### Mn4N (Pm-3m): finding the biaxial strain in the (111) plane that gives a chosen maximum atomic spin moment

The task is to find the biaxial strain in the (111) plane that gives Mn4N (Pm-3m) a maximum atomic spin moment of 2.97 μB, to within 0.01 μB. The maximum atomic spin moment is calculated with PBEsol in the unnamed code. Runs are possible at -2.4, -1.2, 0 and +1.2 % and at no other setting.

The search starts at -2.4 %, where the value is 2.83 μB. With the first run at the edge of the range and its value too low, one side of the range is closed. The next run is at -1.2 %. Its value is 2.90 μB. A linear estimate from the last two runs puts the target near 0.0 %. We run at 0 %, the closest available setting, and obtain 2.98 μB. The result falls within the tolerance around the target. The search is complete after three runs.